### Which of the crystals of space group P-4m2 has the volume per atom we want

The goal is to find, among 13 crystals of space group P-4m2, one with a volume per atom of 21.993 Å³ to within 0.400 Å³. We compute the volume per atom candidate by candidate, using r2SCAN+D3(BJ) in GPAW. Already known for each candidate is its mean atomic mass, shown below.

```
candidate   mean atomic mass (u)
Ga2BiAs                      106
Ga3CuP2Te2                    74
Ga2SbAs                       84
GaInAs2                       84
Be2SeS                        32
ZnCdTe2                      108
Ga3CuP2S2                     50
GaAlAs2                       62
Ga2AsN                        57
MgZnCl4                       39
CdZnS2                        60
Ga3CuP2Se2                    62
Al6AsP5                       33
```

Here is what guides the choice: among crystals of space group P-4m2, a higher mean atomic mass mostly goes with a larger volume per atom, going by earlier results. First up is Ga3CuP2Te2, at 23.301 Å³. That is too high, so a crystal with a lower mean atomic mass comes next: GaAlAs2, with a mean atomic mass of 62 u. It gives 22.612 Å³. A straight line through the last two results puts the target at a mean atomic mass of about 51 u. Of the candidates left, Ga3CuP2S2 is nearest, at 50 u, and gives 19.406 Å³. Taking a straight line through the last two results, the target lands at a mean atomic mass near 60 u, so we try CdZnS2, at 60 u, and get 21.873 Å³. That matches 21.993 Å³, so the search ends here after four runs.